I looked for the biaxial strain in the (10-10) plane at which the volume per atom of Sc (hcp) hits 23.9 Å³ (tolerance 0.1 Å³), using PBEsol in the unnamed plane-wave code. Runs are only available at 0, +0.75, +1.5 and +2.25 %.

At 0 % the result is 23.6 Å³.
Since stretching a crystal usually gives it more volume and the value so far is too low, +0.75 % is the next setting to try. It gives 23.9 Å³.
That is within the tolerance, so the search stops here.